Looking through crystals of the NiAs type for a set density

Among 10 crystals of the NiAs type, we look for a density of 15.5 g/cm³, within 0.4 g/cm³. Calculations with SevenNet-l3i5 in SevenNet handle one candidate at a time. Before any calculation, the mean atomic mass of every candidate is at hand:

<table>
<tr><th>candidate</th><th>mean atomic mass (u)</th></tr>
<tr><td>BaO</td><td>76.7</td></tr>
<tr><td>GeSn</td><td>95.7</td></tr>
<tr><td>NiTe</td><td>93.1</td></tr>
<tr><td>MoAs</td><td>85.4</td></tr>
<tr><td>CuIr</td><td>127.9</td></tr>
<tr><td>TaAs</td><td>127.9</td></tr>
<tr><td>InP</td><td>72.9</td></tr>
<tr><td>GaAs</td><td>72.3</td></tr>
<tr><td>TaN</td><td>97.5</td></tr>
<tr><td>TiS</td><td>40.0</td></tr>
</table>

In earlier results for crystals of the NiAs type, those with a higher mean atomic mass mostly had a higher density. This rule shapes which candidate comes next.

The search opens with InP. Its density is 5.6 g/cm³. The result falls short. We turn to a crystal with a higher mean atomic mass: CuIr, at 127.9 u. Its result is 15.6 g/cm³. That makes this crystal the answer. It took two runs to find it.